Sought: one of 16 zinc vacancies with a defect formation energy of 2.61 eV, within 0.20 eV. Candidates are calculated one at a time with r2SCAN in VASP. Earlier calculations provide the outward shift of the neighbours listed below for each candidate.

| candidate | crystal structure | defect | mean outward shift of neighbours (Å) |
|---|---|---|---|
| Mg3ZnS3O | Amm2 | Zn vacancy, cell of 31 atoms | -0.13 |
| Zn2SnO4 | spinel | Zn vacancy, cell of 27 atoms | 0.17 |
| ZnN2O6 | Pa-3 | Zn vacancy, cell of 35 atoms | 0.10 |
| Zn3Cd3SeS5 | Cm | Zn vacancy (site 1 of 3), cell of 23 atoms | 0.06 |
| ZnGeN2 | R-3m | Zn vacancy, cell of 27 atoms | 0.08 |
| Zn3SiGe2N6 | C2/m | Zn vacancy (site 1 of 2), cell of 35 atoms | 0.07 |
| ZnAl2S4 | spinel | Zn vacancy, cell of 27 atoms | 0.03 |
| Zn3BeS4 | R3m | Zn vacancy (site 2 of 3), cell of 31 atoms | -0.07 |
| MgZnSe2 | R-3m | Zn vacancy, cell of 27 atoms | 0.11 |
| BaZnAsF | P4/nmm | Zn vacancy, cell of 31 atoms | -0.01 |
| ZnCdSe2 | R3m | Zn vacancy, cell of 27 atoms | -0.03 |
| ZnSnO3 | R32 | Zn vacancy, cell of 39 atoms | 0.14 |
| MgZnO2 | R3m | Zn vacancy, cell of 27 atoms | 0.23 |
| MgZn3O4 | P3m1 | Zn vacancy (site 1 of 3), cell of 31 atoms | 0.18 |
| Zn2TeS | R3m | Zn vacancy (next to 3 S and 1 Te), cell of 27 atoms | 0.05 |
| MgZn2O3 | P-3m1 | Zn vacancy, cell of 23 atoms | 0.12 |

The choice is guided by earlier results for zinc vacancies: a larger outward shift of the neighbours usually comes with a higher defect formation energy.

The first candidate is the Zn vacancy in Zn3SiGe2N6, with a defect formation energy of 2.40 eV. The value falls short of the target, so the next candidate has a larger outward shift of the neighbours. The Zn vacancy in ZnGeN2, at 0.08 Å, gives 2.61 eV. This is within the tolerance, and the search stops at this crystal after two runs.